Candidates come from a set of 12 films with (100) faces, and HSE06@PBE calculations in GPAW give the ionisation energy of each in turn until one reaches 5.95 eV, within 0.10 eV. A relaxation with PBE precedes these calculations and supplies the crystal structures. For each candidate, earlier calculations supply the band gap, shown in the table that follows.

| candidate | crystal structure | film | band gap (eV) |
|---|---|---|---|
| GaInN2(100) | Pmn2_1 | 5.1 Å | 1.489 |
| KMgAs(100) | P4/nmm | 4.6 Å | 1.602 |
| SiGeO4(100) | Cmmm | 12.3 Å | 4.451 |
| SrI2(100) | Pnma | 12.6 Å | 4.790 |
| AlGaO3(100) | C2/m | 5.9 Å | 4.704 |
| HfO2(100) | P4_2/nmc | 9.0 Å | 4.760 |
| MgSiO3(100) | C2/m | 10.4 Å | 4.853 |
| Ga5AsP4(100) | Imm2 | 3.9 Å | 2.538 |
| AlGa4P5(100) | Imm2 | 3.9 Å | 2.712 |
| LiAg3Cl4(100) | C2/m | 19.1 Å | 3.015 |
| SnSiO4(100) | P-42_1m | 4.5 Å | 4.312 |
| YTaO4(100) | P2_1 | 10.3 Å | 4.894 |

The choice follows a trend in earlier results for films with (100) faces: where the band gap is larger, the ionisation energy is mostly higher as well. The first candidate is SiGeO4(100), with an ionisation energy of 9.45 eV. To bring the result down toward the target, we choose a smaller band gap: KMgAs(100) with 1.602 eV, giving 3.13 eV. A linear estimate from the last two results points to a band gap near 2.873 eV. The closest remaining candidate is LiAg3Cl4(100), at 3.015 eV, and it yields 7.16 eV. Joining the last two results by a straight line gives a band gap of roughly 2.591 eV. We take Ga5AsP4(100) (2.538 eV), the nearest candidate left, and obtain 5.98 eV. This crystal matches the target of 5.95 eV, so no further candidate is needed.